### B2PN (Pmm2): reaching a set minimum direct gap by adjusting pressure

The question for B2PN (Pmm2) is at which pressure its minimum direct gap reaches 1.52 eV, within 0.01 eV. I am answering it with rev-vdW-DF2 calculations in VASP 6.6.1. Runs are possible only at 0, 0.5, 1 and 1.5 GPa, so the answer has to come from these settings.

My first calculation was at 1.5 GPa. The result is 1.46 eV.

First run: extreme setting, value too low. Remaining settings lie on one side. Run at 0.5 GPa gives 1.52 eV.

With that, the target of 1.52 eV is met within the tolerance, after two runs in total.